Which of 13 crystals with the half-Heusler structure has an elastic constant C11 of 116 GPa, within 10 GPa? We answer this by calculating the elastic constant C11 of one candidate after another with LDA in SIESTA.

Earlier calculations give the formation energy for every candidate, as listed in the following table.

```
candidate  formation energy (eV/atom)
NaAlGe                          -0.11
VCoSi                           -0.65
LiCdN                           -0.33
TaNiSi                          -0.40
NbFeSb                          -0.39
ZrCoAs                          -0.97
ZrCoP                           -1.12
LiAlGe                          -0.35
HfPtSi                          -1.06
VIrSi                           -0.60
AlGaAu                          -0.33
ZnGaAu                          -0.12
NbNiSi                          -0.44
```

Earlier results for crystals with the half-Heusler structure link a higher formation energy to a lower elastic constant C11 in most cases, and the candidates are chosen accordingly.

The calculation begins with LiCdN and yields 221 GPa.

Being above the target, the result calls for a higher formation energy. The next candidate, NaAlGe at -0.11 eV/atom, gives 113 GPa.

With a result matching 116 GPa, this crystal is the one sought, identified after two runs.